Using optB88-vdW in CP2K 2026.2, candidates from 9 crystals of two elements are calculated one after another to find an elastic constant C11 of 71.06 GPa, within 9.00 GPa. For each candidate, the mean nearest-neighbour distance is already known from earlier calculations:

\begin{tabular}{lrr}
\hline
candidate & structure & mean nearest-neighbour distance (Å) \\
\hline
TaP & WC type & 2.546 \\
SiGe & R-3m & 2.395 \\
InSe & P-6m2 & 2.698 \\
SnS2 & CdI2 type & 2.629 \\
SiSn & zinc blende & 2.641 \\
LiAu2 & CdI2 type & 2.696 \\
CdAg & CsCl type & 2.953 \\
WP & WC type & 2.475 \\
PdTe & NiAs type & 2.858 \\
\hline
\end{tabular}

For crystals of two elements, earlier results point to a link: a larger mean nearest-neighbour distance usually comes with a lower elastic constant C11. The search uses this as a guide.

Starting with TaP, the calculation gives 289.68 GPa. With the result too high, CdAg is chosen for its larger mean nearest-neighbour distance of 2.953 Å. It yields 74.25 GPa. This crystal is the one the search was looking for, found after two runs.